We search for the share of Se replaced by S that brings the mean nearest-neighbour distance of PtSe2 (single layer) to 2.4236 Å, allowing 0.0050 Å, using GFN1-xTB in tblite 0.8.0. We can run the calculation at 0, 33.3, 66.7, 83.3 and 100 %, but not at any other setting.

At 66.7 %, the first result is 2.4483 Å.

This is too high, and one run does not show which way to go. A second run at 33.3 % gives 2.4766 Å.

Drawing a straight line through the last two points gives about 96 %. The nearest setting we can use, 100 %, yields 2.4228 Å.

That meets the target of 2.4236 Å within the tolerance. The search ends after three runs.